This search looks for the biaxial strain in the (0001) plane that gives Ti4C3N (R-3m) a volume per atom of 10.144 Å³ ± 0.020 Å³. The runs are made with MACE-MPA-0 in MACE. Runs are possible only at -0.75, 0, +0.75 and +1.5 %.

At 0 %, the first calculation gives 10.039 Å³. So far the value is too low. It is known that stretching a crystal usually gives it more volume. This points to +1.5 % as the next setting. The result is 10.250 Å³. By a straight line through the last two results, the target lies at about +0.75 %. The nearest setting available is +0.75 %. There the result is 10.143 Å³. This lies within the tolerance. The search ends after three runs.